Among 9 films that contain tin, we look for a surface energy of 0.909 J/m² with a tolerance of 0.030 J/m². The surface energy of each candidate is calculated with PET-OMat-S in UPET, one at a time.

Before choosing, we collect what is already known. Earlier calculations provide the mean nearest-neighbour distance for each candidate:

```
candidate,crystal structure,film,mean nearest-neighbour distance (Å)
Na4SnS4(001),P-42_1c,13.9 Å,2.5974
ZnSnN2(11-20),P-6m2,7.3 Å,2.0696
CoAgSn2(010),Pmn2_1,13.8 Å,2.6481
WSnO4(100),Cmmm,6.8 Å,2.0033
SnPbTeS(11-20),R3m,4.4 Å,2.7629
AgSn2(111),fluorite,11.8 Å,2.9050
GeSnSb2Te5(010),Cm,9.3 Å,2.9046
Sn4PbSe5(100),I4/mmm,6.3 Å,2.8790
GeSn2C(11-20),R3m,3.9 Å,2.2373
```

To decide which candidate to try, we use what is known about films that contain tin. Earlier results show that those with a larger mean nearest-neighbour distance mostly have a lower surface energy.

We start with Na4SnS4(001), which gives 0.339 J/m². The value is short of the target, so a crystal with a smaller mean nearest-neighbour distance comes next. For ZnSnN2(11-20), with 2.0696 Å, the result is 0.929 J/m². This crystal meets the target of 0.909 J/m² within the tolerance. The search ends here, after two runs.